Target: a volume per atom of 17.33 Å³ for SrNb2C2 (P2/m), within 0.05 Å³, to be reached by adjusting the biaxial strain in the (010) plane. Runs use r2SCAN in VASP. Runs are possible only at -2, -1, 0, +1 and +2 %.

The first run, at 0 %, gives 17.60 Å³.
Current result too high, and stretching a crystal usually gives it more volume, so the search moves to -2 %. Result: 17.11 Å³.
A straight line through the last two runs reaches the target at about -1.1 %. The nearest available setting is -1 %, which gives 17.35 Å³.
The search ends with this run, as the result lies within the tolerance.